Searching crystals of four elements for a chosen formation energy

Among 10 crystals of four elements, we calculate the formation energy of one candidate at a time with PBEsol in VASP, looking for one within 0.1000 eV/atom of -0.4634 eV/atom. The mean atomic mass of every candidate is already known:

```
candidate,mean atomic mass (u)
SnPb2SeS2 (I4mm),112.70
Ti4AlInN2 (P-6m2),45.16
Zr2Nb3C2N3 (R3m),52.72
La2ScGaO6 (Fm-3m),48.85
Nb3V2CN4 (Amm2),44.86
Ba2MnHgO4 (P4/mmm),74.27
ZrTi2NbSi4 (Pm),49.03
KScZr2O6 (P4/mmm),36.25
Fe4CoNi2Pd (Amm2),63.26
CaMnFeAs2 (I-4m2),60.14
```

Previous results give us a rule of thumb for crystals of four elements. When their mean atomic mass is higher, their formation energy is mostly higher too, and this guides the choice.

1. We start with Zr2Nb3C2N3, which comes out at -1.2707 eV/atom.
2. That falls short of the target, which points to a higher mean atomic mass. The choice is Ba2MnHgO4, with a mean atomic mass of 74.27 u, and it comes out at -2.0303 eV/atom.
3. With Ba2MnHgO4, the value moved away from the target rather than toward it. The mean atomic mass is a guide, not the whole answer, so we carry on. Since the value falls short, we look for a higher mean atomic mass and choose SnPb2SeS2, with 112.70 u. Its result is -0.5002 eV/atom.

With this result, the search is over: this is the crystal we wanted, found after three runs.